**Screening crystals that contain antimony by Young's modulus**

The search is for a crystal among 10 crystals that contain antimony whose Young's modulus is 32 GPa, within 7 GPa. Candidates are calculated one at a time with PET-OMAD-S in UPET 0.3.1. The table below lists the mean nearest-neighbour distance of each candidate, taken from calculations made earlier.

<table>
<tr><th>candidate</th><th>structure</th><th>mean nearest-neighbour distance (Å)</th></tr>
<tr><td>InSb</td><td>C2/m</td><td>3.2456</td></tr>
<tr><td>CaMgCdSb2</td><td>P3m1</td><td>2.9211</td></tr>
<tr><td>V3Sb</td><td>Pm-3n</td><td>2.5074</td></tr>
<tr><td>B4SbAs3</td><td>P-43m</td><td>2.1061</td></tr>
<tr><td>NaTlSb2S4</td><td>C2/m</td><td>2.6931</td></tr>
<tr><td>AlGaIn2Sb4</td><td>P-42m</td><td>2.7067</td></tr>
<tr><td>GaInSbP3</td><td>P3m1</td><td>2.4874</td></tr>
<tr><td>Al2InSbP2</td><td>Cm</td><td>2.4393</td></tr>
<tr><td>AlGa6Sb2As5</td><td>Cm</td><td>2.4782</td></tr>
<tr><td>In4Sb3P</td><td>P-43m</td><td>2.6769</td></tr>
</table>

Since earlier results for crystals that contain antimony mostly pair a larger mean nearest-neighbour distance with a lower Young's modulus, the candidates are chosen accordingly.

1. For NaTlSb2S4, the first candidate, the calculated Young's modulus is 49 GPa.
2. To bring the value down, a crystal with a larger mean nearest-neighbour distance is needed. AlGaIn2Sb4, with 2.7067 Å, gives 59 GPa.
3. Contrary to the rule of thumb, the result for AlGaIn2Sb4 moved away from the target. The mean nearest-neighbour distance does not settle the matter, so further candidates follow. Since the value is too high, CaMgCdSb2 is chosen next for its larger mean nearest-neighbour distance of 2.9211 Å. It yields 60 GPa.
4. The result for CaMgCdSb2 moved away from the target, against the rule of thumb, so the mean nearest-neighbour distance is not all that counts. The search goes on. Since the value is too high, InSb is chosen next for its larger mean nearest-neighbour distance of 3.2456 Å. It yields 30 GPa.

This crystal meets the target, and the search ends after four runs.